# Which of the crystals that contain copper has the wanted Fermi velocity

Which of 9 crystals that contain copper gives a Fermi velocity of 4.59 ×10⁵ m/s? We accept results within 0.20 ×10⁵ m/s. Calculations use PBE in Quantum ESPRESSO 7.5, one candidate at a time.

Earlier calculations give the mean nearest-neighbour distance of each candidate. The table below lists them.

```
candidate          mean nearest-neighbour distance (Å)
Ni2CuIr (Pmmm)                                   2.568
NiCu3 (R-3m)                                     2.523
FeCu3 (P4/mmm)                                   2.540
Cu2PdSn (P-6m2)                                  2.523
Cu2AgPb (F-43m)                                  2.843
CuAu2 (P-3m1)                                    2.685
AlCu (NiAs type)                                 2.596
CuW2 (fluorite)                                  2.519
Al2Cu (CdI2 type)                                2.571
```

Among crystals that contain copper, a larger mean nearest-neighbour distance mostly goes with a higher Fermi velocity. This comes from earlier results. It helps us pick the next candidate.

First up is Cu2AgPb, with a Fermi velocity of 10.06 ×10⁵ m/s. The result is above the target. The next candidate should have a smaller mean nearest-neighbour distance. We take CuAu2, whose mean nearest-neighbour distance is 2.685 Å, and get 11.31 ×10⁵ m/s. With CuAu2, the value moved away from the target. This shows that the mean nearest-neighbour distance is only a rough guide. Since the value is too high, we look for a smaller mean nearest-neighbour distance. CuW2 has 2.519 Å. It gives 4.45 ×10⁵ m/s. This crystal meets the target of 4.59 ×10⁵ m/s within the tolerance. We stop here, after three runs.